Adjusting strain along [110] under uniaxial stress to reach a target uniaxial stress in NbRu (P4/mmm)

Target for this search: a uniaxial stress of −1.840 GPa for NbRu (P4/mmm), within 0.400 GPa, set by choosing the strain along [110] under uniaxial stress. The runs are done with PBE in VASP 6.6.1. Runs are possible only at the following settings: -2.4, -1.2, +1.2 and +2.4 %.

The search begins at −2.4 %, which gives −3.745 GPa.

Our value at this stage is too low, and more stretching needs more tensile stress. The next setting is therefore −1.2 %, with a result of −1.901 GPa. Being within the tolerance, this result concludes the search.